Among 11 crystals of the CsCl type, one is sought whose shear modulus equals 9 GPa, to within 2 GPa. Candidates are calculated one after another with CHGNet 0.3.0, using the chgnet package. The table below lists the mean nearest-neighbour distance of every candidate, taken from earlier calculations.

| candidate | mean nearest-neighbour distance (Å) |
|---|---|
| LiPb | 3.0828 |
| ScAg | 2.9824 |
| AlRu | 2.5969 |
| YAu | 3.1284 |
| MnNi | 2.5251 |
| LuMg | 3.2310 |
| AlRh | 2.6025 |
| ZnAg | 2.7577 |
| VRu | 2.6093 |
| ScRu | 2.7808 |
| ZnAu | 2.7663 |

In crystals of the CsCl type, a larger mean nearest-neighbour distance has usually been associated with a lower shear modulus. This observation, limited to crystals of the CsCl type, guides the order in which candidates are examined.

For AlRh, the first candidate, the shear modulus is found to be 45 GPa. This result is too high, so a crystal with a larger mean nearest-neighbour distance is taken next: YAu, whose mean nearest-neighbour distance is 3.1284 Å. It gives 8 GPa. With this value the search is complete, as this crystal meets the requirement.